The question addressed here is what strain along [100] under uniaxial stress gives NiGe (Pnma) a uniaxial stress of 1.526 GPa, within 0.200 GPa. It is answered by a sequence of PBE calculations in the unnamed plane-wave code. Calculations are available only at the following settings: -1.6, -0.8, +0.8 and +1.6 %.

A first calculation at +0.8 % returns 1.102 GPa. So far the result is too low. It is known that more stretching needs more tensile stress. The search therefore moves to +1.6 %, which yields 2.039 GPa. Between the neighbouring settings +0.8 % and +1.6 % the result passes the target of 1.526 GPa, but neither setting comes within the tolerance. The setting +0.8 % gives the closest value, 1.102 GPa. Interpolating linearly, the target would be reached at roughly +1.16 %.